The aim is to find which of 15 crystals that contain ruthenium has a density of states near the Fermi level of 0.660 states/eV per atom, within 0.030 states/eV per atom. The density of states near the Fermi level is calculated for one candidate at a time with r2SCAN in VASP 6.6.1. From earlier calculations, the mean nearest-neighbour distance of each candidate is known. The values are given in the following table.

\begin{tabular}{lrr}
\hline
candidate & structure & mean nearest-neighbour distance (Å) \\
\hline
Ir5Ru & C2/m & 2.7037 \\
Sr2NbRuO6 & I4/m & 2.1186 \\
AlRuMo2 & Heusler & 2.6840 \\
RuRe3 & Imm2 & 2.6892 \\
AlCo2Ru & Heusler & 2.5223 \\
LaRu2P2 & I4/mmm & 2.5061 \\
IrRuO4 & Cmmm & 1.9529 \\
NbAl2Ru & I-4m2 & 2.7710 \\
LiLaRu2O6 & Imm2 & 2.0321 \\
TaRu2 & cubic Laves & 2.6782 \\
Ir3Ru7 & P-6m2 & 2.6506 \\
TaVRu2 & P4/mmm & 2.6151 \\
AlRu & NiAs type & 2.5656 \\
AlCuRu2 & Heusler & 2.5654 \\
TaRuCN & P4/mmm & 2.1725 \\
\hline
\end{tabular}

Among crystals that contain ruthenium, a larger mean nearest-neighbour distance has mostly gone together with a higher density of states near the Fermi level in earlier results, and the choice was made accordingly.

Starting with IrRuO4, the calculated density of states near the Fermi level is 0.433 states/eV per atom.

Too low a value calls for a larger mean nearest-neighbour distance. The next candidate, TaRuCN with 2.1725 Å, gives 0.654 states/eV per atom.

Since the result agrees with 0.660 states/eV per atom, this crystal is the one that was looked for.